In this exercise, the entropy at 298 K of 9 crystals with the rock-salt structure that contain sulfur is calculated candidate by candidate with PBEsol in VASP, until one is found at 24.9 J/(K·mol of atoms) within 0.5 J/(K·mol of atoms). The table below gives the mean atomic mass of every candidate, which is known beforehand.

| candidate | mean atomic mass (u) |
|---|---|
| BaS | 84.70 |
| MgS | 28.18 |
| SrS | 59.84 |
| LuS | 103.52 |
| NiS | 45.38 |
| PbS | 119.63 |
| YS | 60.48 |
| LaS | 85.48 |
| CaS | 36.07 |

Among crystals with the rock-salt structure that contain sulfur, a higher mean atomic mass has mostly gone together with a higher entropy at 298 K in earlier results. We use this tendency to choose among the candidates.

The first calculation, for LuS, yields an entropy at 298 K of 33.5 J/(K·mol of atoms). Since the value is too high, the next candidate should have a lower mean atomic mass. We choose SrS (59.84 u), which gives 34.0 J/(K·mol of atoms). Contrary to the guide, the value for SrS departs from the target. The mean atomic mass does not account for everything, and the search is continued. As the result is too high, we proceed to MgS, whose mean atomic mass of 28.18 u is lower. The calculation gives 25.1 J/(K·mol of atoms). This meets the requirement, and the search is complete after three runs.